Target band gap among crystals that contain germanium

Target: band gap of 3.410 eV (tolerance 0.100 eV). Candidates: 13 crystals that contain germanium. Method: LDA, Quantum ESPRESSO, one candidate per run. Before the property calculations, each structure was relaxed with PBE.

Each candidate is listed with its known mean atomic mass.

| candidate | structure | mean atomic mass (u) |
|---|---|---|
| HfTiCo3Si3Ge | Pm | 62 |
| Pd2SiGe | Pmma | 78 |
| GeTe | R3m | 100 |
| Si3Ge3N8 | C2 | 30 |
| Si2GeSn3N8 | Pm | 43 |
| Si2GeSnO8 | C2 | 31 |
| ZrPtGe | half-Heusler | 120 |
| Pd6SiGe2 | P-62m | 90 |
| ZrTiGe2O6 | Amm2 | 38 |
| Si2GeSnO8 | Pmmm | 31 |
| Li2CdGeO4 | C222_1 | 33 |
| Si5GeN8 | I-4 | 23 |
| Mo3Ge | Pm-3n | 90 |

In earlier results for crystals that contain germanium, mean atomic mass and band gap mostly move in opposite directions: a higher mean atomic mass means a smaller band gap. This informs which candidate is tried.

For Si2GeSn3N8, the first candidate, the calculation gives 0.981 eV. The result falls short of the target. The next choice, Si5GeN8, has a lower mean atomic mass of 23 u and gives 3.429 eV. The result matches 3.410 eV, so this crystal is the one sought. The search ends after two runs.